### Identification of a crystal with a prescribed bulk modulus among crystals that contain tungsten

A bulk modulus of 282 GPa, within 10 GPa, is sought among 9 crystals that contain tungsten. For this purpose, the candidates are calculated individually with CP2K at the PBE level. The volume per atom of each candidate, known from earlier calculations, is listed in the following table.

| candidate | structure | volume per atom (Å³) |
|---|---|---|
| WC | zinc blende | 12.90 |
| Cs2WCl6 | Fm-3m | 33.23 |
| RuWC2 | P3m1 | 12.46 |
| WSe3 | P6/mmm | 32.87 |
| WMo | CsCl type | 15.96 |
| AlNi2W | Heusler | 12.89 |
| WN2 | P-6m2 | 9.59 |
| W2MoN3 | P-6m2 | 10.26 |
| NbW2 | I4/mmm | 16.70 |

For crystals that contain tungsten, a larger volume per atom has been found in earlier results to go mostly with a lower bulk modulus, and the selection was guided accordingly. The calculation for WN2, chosen as the first candidate, gives 352 GPa. A crystal with a larger volume per atom is required because the result lies above the target. NbW2, with a volume per atom of 16.70 Å³, is calculated next and gives 257 GPa. From a linear estimate, a volume per atom of about 14.83 Å³ is expected to give the target. The calculation is therefore performed for WMo (15.96 Å³), the closest remaining candidate, giving 284 GPa. This is within the tolerance of the target, 282 GPa, and this crystal is therefore identified as the one sought. The search ended after three runs.